Which biaxial strain in the (0001) plane gives KBrO3 (R3m) a minimum optical phonon frequency of 99.22 cm⁻¹, within 0.90 cm⁻¹? Calculations with PBEsol in VASP 6.6.1 will tell us. Here the choice is fixed in advance: a run is possible at 0, +1.2, +2.4 and +3.6 % and at no other setting.

The first run, at +2.4 %, gives 90.07 cm⁻¹. Lower than we want. A single run can't show the direction, so we take +1.2 % next and get 94.88 cm⁻¹.

A straight line through the last two runs hits the target at about +0.1 %. The nearest available setting is 0 %, and there we get 99.35 cm⁻¹. That is within the tolerance, so we stop.